Among 9 point defects in crystals that contain rubidium, we seek one whose maximum gap near the Fermi level is 3.0 eV within 0.1 eV, calculating candidates one by one with PBEsol in GPAW.

The following table collects the change in volume per atom of each candidate from earlier calculations.

| candidate | crystal structure | defect | change in volume (%) |
|---|---|---|---|
| Rb2TeSe4 | C2/m | 25% Nb | 3.5 |
| Rb2ICl | P4/mmm | S-doped, cell of 32 atoms | 0.1 |
| RbMgH3 | cubic perovskite | K-doped, cell of 40 atoms | -0.8 |
| RbI | CsCl type | Ba-doped, cell of 32 atoms | -0.3 |
| RbAu3Se2 | P-3m1 | 8.33% Sb | 0.1 |
| RbLiS | P4/nmm | Sb-doped, cell of 24 atoms | 5.5 |
| Rb2IBr | P4/mmm | Se-doped, cell of 32 atoms | -1.1 |
| RbKTiCl6 | F-43m | Sn-doped, cell of 36 atoms | 1.7 |
| RbBr | rock salt | 6.25% S | -0.4 |

Within point defects in crystals that contain rubidium, those with a larger change in volume per atom have mostly shown a smaller maximum gap near the Fermi level in earlier results, and the selection follows this rule.

For RbBr with 6.25% S, the first candidate, the result is 3.4 eV.

Since the result exceeds the target, the next choice is S-doped Rb2ICl, whose change in volume per atom of 0.1 % is larger. It yields 3.0 eV.

This is the crystal that matches 3.0 eV, found after two runs.